The task is to find the share of Ga replaced by B that puts the formation energy of AlGa3In2As6 (Cm) at 0.09 eV/atom, with a tolerance of 0.02 eV/atom. We calculate with PBEsol, using VASP. The available settings are 0, 33.3, 66.7 and 100 %. There are no runs at any other setting.

At 66.7 %, the result is -0.04 eV/atom.
Too low, and one run alone gives no direction. At 100 % the result is 0.10 eV/atom.
That is within the tolerance, so the search stops here.
If we interpolate between runs, the value 0.09 eV/atom falls at about 97.6 %.